Which of 14 crystals of space group Pm-3m that contain phosphorus has a lattice parameter a of 5.098 Å, within 0.060 Å? We answer this one candidate at a time. Each calculation uses SevenNet-0 in SevenNet 0.13.0. We already know the mean atomic mass of every candidate. The table lists these values.

| candidate | mean atomic mass (u) |
|---|---|
| Al4As3P | 45.5 |
| Mg3PN | 23.6 |
| Ca3PN | 33.0 |
| Y4PS3 | 60.3 |
| Sn4As3P | 91.3 |
| Ca3PCl3 | 36.8 |
| Sn4AsP3 | 80.3 |
| Ca3GeP | 44.8 |
| Ca3PH3 | 22.0 |
| Cr3GaP | 51.3 |
| Al4AsP3 | 34.5 |
| Ca3PF3 | 29.7 |
| Y4P3S | 60.1 |
| Y3InP4 | 63.2 |

We limit the rule to crystals of space group Pm-3m that contain phosphorus. For these, earlier results show that a higher mean atomic mass mostly means a larger lattice parameter a. The next candidate is chosen accordingly.

The first calculation is for Y4PS3. It yields 5.572 Å.

The value is too high. We choose Ca3GeP, whose mean atomic mass is lower, at 44.8 u. It returns 5.382 Å.

The result lies above the target. So we move to a lower mean atomic mass. Ca3PN, with 33.0 u, gives 4.708 Å.

The linear estimate from the last two results is a mean atomic mass of about 39.8 u. The closest remaining candidate is Ca3PCl3, with 36.8 u. Its result is 5.726 Å.

Too high. The next candidate needs a lower mean atomic mass. We take Al4AsP3, at 34.5 u. The result is 5.134 Å.

This matches the target of 5.098 Å. The crystal sought is found after five runs.